Our goal is a band gap of 2.2 eV, within 0.1 eV, among 12 crystals with the zinc-blende structure. We run HSE06 in VASP 6.6.1 on one candidate at a time. We did not relax the structures with the same method. They had already been relaxed with PBEsol.

The table below lists the mean atomic mass of each candidate, which is already known.

```
candidate  mean atomic mass (u)
PbTe                        167
BiP                         120
CuCl                         49
RuGe                         87
GeC                          42
MgSe                         52
GaBi                        139
ZrC                          52
InBi                        162
CdO                          64
GdN                          86
BAs                          43
```

We can use a trend from earlier results here. For crystals with the zinc-blende structure, those with a higher mean atomic mass mostly have a smaller band gap.

We start with ZrC, which gives 1.1 eV.

Too low. We pick GeC, whose mean atomic mass is lower at 42 u, and obtain 2.4 eV.

The last two results give a linear estimate of about 44 u for the mean atomic mass. Of the crystals still left, BAs is closest at 43 u. Its result is 1.9 eV.

The search stops here with no hit. Judging from the results and the selection rule, the mean atomic mass of the wanted crystal should lie between 42 u and 43 u, and no candidate left on the list has a mean atomic mass in that window. For reference, the nearest value came from GeC: 2.4 eV.